Calculations with PBE in VASP 6.6.1 are used to find the biaxial strain in the (010) plane at which the volume per atom of InCuAg4Sn2 (Pm) comes to 19.95 Å³, allowing a deviation of 0.02 Å³. Only the settings -3, -2, -1 and 0 % are accessible to calculation.

The search begins at 0 %, where the value obtained is 20.13 Å³. At this stage the result is too high. It is known that stretching a crystal usually gives it more volume, and the search therefore moves to -2 %, where the value is 19.81 Å³.

A linear estimate from the last two results places the target near -1.1 %. The run is therefore made at -1 %, the closest setting available, and yields 19.96 Å³. It agrees with the target of 19.95 Å³ within the tolerance, which concludes the search.